### Search among crystals that contain antimony for a crystal with the wanted volume per atom

Among 12 crystals that contain antimony, we look for one whose volume per atom equals 26.344 Å³, within 0.800 Å³, calculating one candidate after another with PBE in CP2K 2026.2. We already know the mean atomic mass of each candidate. The values follow.

| candidate | mean atomic mass (u) |
|---|---|
| Bi5Sb3 (R3m) | 176.27 |
| GaIn2Sb3 (P3m1) | 110.77 |
| Ge2BiSb3S8 (C222) | 69.71 |
| PbSbPO6 (P312) | 50.66 |
| Sb4N5 (I4/m) | 61.90 |
| Al2In3Sb4As (R3m) | 96.04 |
| Zn3Sb2 (Pn-3m) | 87.93 |
| TiSb (NiAs type) | 84.81 |
| Al3Sb2P (I4/mmm) | 59.24 |
| AuSb2 (Pa-3) | 146.83 |
| PbSb2As2O9 (I4/mmm) | 53.18 |
| Ta2Ge2BiSb (P4mm) | 139.65 |

The search draws on earlier results for crystals that contain antimony, which show that a higher mean atomic mass mostly comes with a larger volume per atom.

A calculation on Ta2Ge2BiSb opens the search and returns 20.363 Å³. Since the value is too low, the next choice is Bi5Sb3, with a higher mean atomic mass of 176.27 u. The calculation returns 35.768 Å³. A linear estimate from the last two results points to a mean atomic mass near 153.87 u. The closest remaining candidate is AuSb2, at 146.83 u, and it yields 26.383 Å³. The search therefore ends with this crystal as the one sought.